Picking one of the crystals that contain arsenic by its mean nearest-neighbour distance

Which of 13 crystals that contain arsenic has a mean nearest-neighbour distance of 2.41 Å, give or take 0.02 Å? To answer this, we calculate the mean nearest-neighbour distance of one candidate after another, using r2SCAN+D3(BJ)-ATM in the unnamed code. The mean atomic mass of every candidate is known in advance and is given in the following table.

\begin{tabular}{lrr}
\hline
candidate & structure & mean atomic mass (u) \\
\hline
Ga2AsP & Pmn2\_1 & 61.34 \\
In5As4P & I-4 & 90.48 \\
ZnAlAsSe & R3m & 61.56 \\
Ca2AsH3O6 & P-62m & 21.17 \\
Ga3Sb2As & I-4m2 & 87.94 \\
Zr2AsN & P4/mmm & 67.84 \\
Ga4SbAs2P & Amm2 & 72.68 \\
Ga3InSb3As & Amm2 & 95.52 \\
CaAlAsO & P6\_3mc & 39.50 \\
GaAsTeSe2 & R3m & 86.04 \\
NbSiAs & P4/nmm & 65.30 \\
Ca3Ag3AsP2 & P3 & 64.52 \\
In4AsP3 & P3m1 & 78.39 \\
\hline
\end{tabular}

Since earlier results for crystals that contain arsenic show that those with a higher mean atomic mass mostly have a larger mean nearest-neighbour distance, we let the mean atomic mass guide our choice.

Our first choice is In4AsP3. Its mean nearest-neighbour distance is 2.56 Å. The result lies above the target. Following the rule of thumb, we pick a crystal whose mean atomic mass is lower, namely Zr2AsN (67.84 u), and obtain 2.54 Å. Because the value is above the target, we look for a lower mean atomic mass and take Ga2AsP (61.34 u). Its result is 2.37 Å. From the last two results, a linear estimate gives a mean atomic mass of roughly 62.87 u. Among the candidates left, ZnAlAsSe is nearest with 61.56 u. The result is 2.42 Å. That makes this crystal the one sought, and no further candidates need to be checked.